Which of these 9 point defects in crystals that contain silicon has a substitution energy of 1.85 eV, within 0.09 eV? We find out by calculating substitution energy for one candidate after another with PET-MAD-S 1.6+D3(BJ) in UPET.

The table below collects the distance to the site's neighbours of the candidates, as found in earlier calculations.

| candidate | crystal structure | defect | mean distance to neighbours (Å) |
|---|---|---|---|
| HfTiSi2C4 | P3m1 | In-doped, cell of 32 atoms | 2.19 |
| Si5Ge3C2 | C2 | Bi-doped, cell of 30 atoms | 2.31 |
| SiS2 | – | Se-doped, sheet, cell of 36 atoms | 2.28 |
| Si4SnC5 | P3m1 | P-doped, cell of 40 atoms | 2.16 |
| InSiTe3 | P-31m | Cd-doped, cell of 30 atoms | 3.02 |
| Si5GeN8 | I-4 | Ga-doped, cell of 28 atoms | 1.89 |
| Si5Ge2SnC4 | R3 | Sb-doped, cell of 24 atoms | 2.47 |
| SiC | P6_3mc | P-doped, cell of 32 atoms | 2.13 |
| Si3SnC4 | P3m1 | Ge-doped, cell of 32 atoms | 1.99 |

Looking at earlier results for point defects in crystals that contain silicon, we see that a larger distance to the site's neighbours usually comes with a lower substitution energy. That tells us where to look.

We begin with Cd-doped InSiTe3 and get a substitution energy of 0.30 eV. Too low. Next is Sb-doped Si5Ge2SnC4, whose distance to the site's neighbours is smaller at 2.47 Å, and it gives 1.61 eV. The linear estimate from the last two results says distance to the site's neighbours should be about 2.37 Å. We take Bi-doped Si5Ge3C2, with 2.31 Å, the closest left, and get 1.78 eV. This crystal fits, and the search ends after three runs.